Finding a given density of states near the Fermi level among crystals that contain tin

Which of 9 crystals that contain tin has a density of states near the Fermi level of 0.50 states/eV per atom within 0.02 states/eV per atom? Candidates calculated in turn with vdW-DF-C09 using SIESTA 5.4.2. Crystal structures were relaxed with r2SCAN before these calculations. Mean atomic mass of each candidate, already known:

| candidate | structure | mean atomic mass (u) |
|---|---|---|
| Si2GeSnC2 | Cm | 45 |
| ScPt2Sn | Heusler | 138 |
| Si4Ge4SnC | Imm2 | 53 |
| Sn4C3O | R-3m | 66 |
| Ni2Cu3AgSn2 | Pmm2 | 82 |
| AuSn4 | Ccce | 134 |
| Si4GeSn3 | Cmm2 | 68 |
| Ag3Sn | Pmmn | 111 |
| NiIrSn4 | P4/mmm | 121 |

For crystals that contain tin, earlier results give a trend: where the mean atomic mass is higher, the density of states near the Fermi level is mostly higher. The choice of candidates follows this.

1. Start with Si4GeSn3: 0.03 states/eV per atom.
2. This is too low, so the next candidate has a higher mean atomic mass: ScPt2Sn, with 138 u. It gives 0.51 states/eV per atom.

That meets the target of 0.50 states/eV per atom, so this crystal is the one looked for. Stopped after two runs.